Using PBEsol in VASP 6.6.1, we look for the biaxial strain in the (110) plane that brings the minimum optical phonon frequency of GaAlN2 (P-4m2) to 253.9 cm⁻¹, with a tolerance of 0.5 cm⁻¹. The available settings are limited to -1.5, 0, +1.5 and +3 %.

The first calculation is done at +3 %. It comes out at 244.1 cm⁻¹.

The first run already used a setting at one end of the range, and its result came out too low. That leaves only the settings on one side, so the next run uses 0 %, which gives 251.5 cm⁻¹.

A linear estimate from the last two runs points to about -1.0 %. The nearest setting we can use is -1.5 %, and it gives 254.0 cm⁻¹.

This is close enough to the target, and no further runs are needed.